### Finding the pressure that gives LaYO3 (P3m1) the wanted volume per atom

The aim was to find the pressure at which LaYO3 (P3m1) has a volume per atom of 14.17 Å³, to within 0.08 Å³, using PBEsol calculations in Quantum ESPRESSO 7.5. Calculations are available only at 0, 5, 10 and 20 GPa, so the answer is limited to these settings.

The search began at 0 GPa, where the value is 14.66 Å³. Given that pressure lowers the volume per atom, a value that is too high points toward 5 GPa, and the run there gave 14.14 Å³. The target, 14.17 Å³, is thus reached within the tolerance after two runs, and the search ends.